We seek a crystal with an elastic constant C11 of 108.81 GPa, within 4.00 GPa, among 12 crystals of space group F-43m. Each candidate is calculated in turn with PBE, using SIESTA 5.4.2. The table below lists the mean nearest-neighbour distance for each candidate. These values come from earlier calculations.

```
candidate  mean nearest-neighbour distance (Å)
CaLiAlAg                                2.9735
TiSiO4                                  1.6690
LiMgPtSn                                2.8230
Ca2LiGe                                 3.1702
Cu2PdSn                                 2.7188
LiIn2Ge                                 3.1139
NiCu2Sn                                 2.6351
NaLiSiH6                                1.7584
ZrSiO4                                  1.6962
LiMgAuSn                                2.9083
NaIn5S8                                 2.6022
LiCd2Ge                                 2.9490
```

Earlier results for crystals of space group F-43m show that the mean nearest-neighbour distance and the elastic constant C11 mostly move in opposite directions. This trend guides the choice of candidates.

The search starts with TiSiO4, which gives 132.37 GPa.

The value exceeds the target, so the search moves to a larger mean nearest-neighbour distance. The next candidate, NaLiSiH6, has 1.7584 Å. It yields 51.71 GPa.

This result is too low. A crystal with a smaller mean nearest-neighbour distance is taken next. This is ZrSiO4, with a mean nearest-neighbour distance of 1.6962 Å, and it gives 121.30 GPa.

The search ends without a match. The results so far and the rule that guided the search put the mean nearest-neighbour distance of the wanted crystal between 1.6962 Å and 1.7584 Å. None of the untried candidates falls in that range. The closest result was that of ZrSiO4, at 121.30 GPa.